Aim: find the pressure at which Ta3VO10 (Pm) has a lattice parameter a of 3.8633 Å (tolerance 0.0030 Å). Method: PBEsol, run in VASP 6.6.1. The available settings are 0, 2.5, 5 and 10 GPa. No runs are possible between or beyond them.

Run 1, at 5 GPa, gives 3.8490 Å. The result is too low, and pressure usually shortens the lattice parameters. Moved to 2.5 GPa accordingly, which gives 3.8632 Å. This is close enough to 3.8633 Å, so the search ends here, after two runs.